Using WC in FLEUR MaX-R8.1, we look for the strain along [111] under uniaxial stress that brings the minimum direct gap of AlSb (zinc blende) to 1.162 eV, with a tolerance of 0.005 eV. All calculations start from crystal structures relaxed with PBE. The available settings are limited to -3, -2, -1 and 0 %.

We start at 0 % and get 1.184 eV. The first run already used a setting at one end of the range, and its result came out too high. That leaves only the settings on one side, so the next run uses -2 %, which gives 1.129 eV. A straight line through the last two runs reaches the target at about -0.8 %. The nearest setting available is -1 %, which gives 1.162 eV. The result falls within the tolerance, so the search is finished after three runs.

The following table gathers every run described so far, listed in the order they were made.

```
strain (%)  minimum direct gap (eV)
0                             1.184
-2                            1.129
-1                            1.162
```